To find out at which strain along [0001] under uniaxial stress the density of GaAlAs2 (R3m) equals 4.587 g/cm³ to within 0.008 g/cm³, a series of PBEsol calculations was run in VASP. Only the settings -4.5, -3, -1.5 and 0 % were available for the runs.

I started with a run at -3 %, which gives 4.565 g/cm³.

It is known that stretching a crystal usually lowers its density. As the current value was too low, this pointed towards -4.5 %, and that run returned 4.604 g/cm³.

Neither -4.5 % nor -3 % meets the tolerance, although the target of 4.587 g/cm³ lies between their results and the two settings are neighbours. The closest result is 4.604 g/cm³, from -4.5 %. Drawing a straight line between both results gives about -3.8 % for the target.